A crystal with a given Young's modulus among crystals that contain nitrogen

Task: find which of 12 crystals that contain nitrogen has a Young's modulus of 289.00 GPa within 10.00 GPa, calculating the Young's modulus with GFN1-xTB in tblite for one candidate at a time.

From earlier calculations, the candidates have the following volumes per atom.

```
candidate        volume per atom (Å³)
Ti4CN3 (Pmmm)                   9.368
B4AsN3 (P-43m)                  7.742
ScGa3N4 (Pm-3m)                 9.774
B4P3N (Cm)                     10.433
ScGa5N6 (Cm)                   12.345
ScIn5N6 (Cm)                   14.477
B6PN5 (P-62m)                   9.861
InB5As3N3 (Cm)                 11.753
Si2PbN4 (Imma)                 10.628
HfTi5CN5 (P3m1)                 9.529
B5P3N2 (Imm2)                   9.325
B4P3N (Pm-3m)                   9.451
```

In earlier results for crystals that contain nitrogen, volumes per atom and Young's moduli mostly move in opposite directions, a larger volume per atom going with a lower Young's modulus. This guides the choice. First: ScGa5N6, giving 106.90 GPa. Too low, hence B6PN5, with volume per atom 9.861 Å³, which is smaller. It gives 177.45 GPa. The result is too low. B4AsN3, with the smaller volume per atom of 7.742 Å³, follows and gives 517.05 GPa. A linear estimate places the target near a volume per atom of 9.165 Å³. Of the remaining candidates, B5P3N2 (9.325 Å³) is closest and yields 427.67 GPa. Above the target, so a larger volume per atom is needed: ScGa3N4, at 9.774 Å³, gives 206.28 GPa. A straight line through the last two results puts the target at a volume per atom of about 9.606 Å³. Nearest among those left is HfTi5CN5 (9.529 Å³), which gives 288.43 GPa. This crystal is therefore the answer, found after six runs.